Matching a set maximum zone-centre phonon frequency without LO shift within crystals that contain yttrium

Question: which of 15 crystals that contain yttrium has a maximum zone-centre phonon frequency without LO shift of 267.1 cm⁻¹, within 40.0 cm⁻¹? We calculate the maximum zone-centre phonon frequency without LO shift with PET-OMAD-S in UPET 0.3.1, one candidate at a time. The mean atomic mass is known for all candidates. Here it is:

| candidate | structure | mean atomic mass (u) |
|---|---|---|
| YInCu2 | Heusler | 83 |
| Y2InN3 | Immm | 56 |
| YScAl2Ga4N8 | I-4m2 | 36 |
| LiY3Mg3Ag2 | Amm2 | 62 |
| Y2Sc2BN5 | I4/mmm | 35 |
| YGa2 | P6/mmm | 76 |
| Y2AlGaN4 | P2/m | 41 |
| YTl | CsCl type | 147 |
| Y2BiO2 | I4/mmm | 84 |
| YTaO4 | I4_1/a | 56 |
| YAl3 | Cu3Au type | 42 |
| YTaGa3Ag3 | P-4m2 | 100 |
| YAlInN3 | Cm | 45 |
| YAgSn | P-62m | 105 |
| YC2 | I4/mmm | 38 |

Earlier results on crystals that contain yttrium link the two properties. Where the mean atomic mass is higher, the maximum zone-centre phonon frequency without LO shift is mostly lower, and this guides which candidate to try. We start with YAlInN3, which gives 718.4 cm⁻¹. Too high. So next a crystal with a higher mean atomic mass: YInCu2, whose mean atomic mass is 83 u. It gives 190.7 cm⁻¹. Linear estimate from the last two results: a mean atomic mass of about 77 u. The closest remaining candidate is YGa2 (76 u). Result: 275.1 cm⁻¹. That settles it. This crystal is the one looked for.